The volume per atom is varied until the pressure of GaSb (zinc blende), calculated with B3LYP in VASP, lies within 0.2 GPa of 3.0 GPa. The choice is limited to 28.052, 28.625, 29.198, 29.771 and 30.342 Å³, since runs are possible only there.

Starting at 29.198 Å³, the value is 1.9 GPa. 28.625 Å³ comes next and gives 3.1 GPa. It was chosen because the value so far is too low and a smaller volume means a higher pressure.

That is close enough to 3.0 GPa. The search needed two runs in all. Between the runs, exactly 3.0 GPa corresponds to about 28.673 Å³.